The target is a density of states near the Fermi level of 0.895 states/eV per atom for HfTiC (Cmmm), with a tolerance of 0.020 states/eV per atom. The setting varied is thickness of a film with (010) faces, and each point is calculated with PBEsol in Quantum ESPRESSO. Only 3.8, 7.6, 11.5 and 15.3 Å can be used as settings for the runs.

A first calculation at 11.5 Å returns 0.682 states/eV per atom. This is too low, and one run does not show which way to go. A second run at 7.6 Å gives 0.895 states/eV per atom. This is within the tolerance, so the search ends after two runs.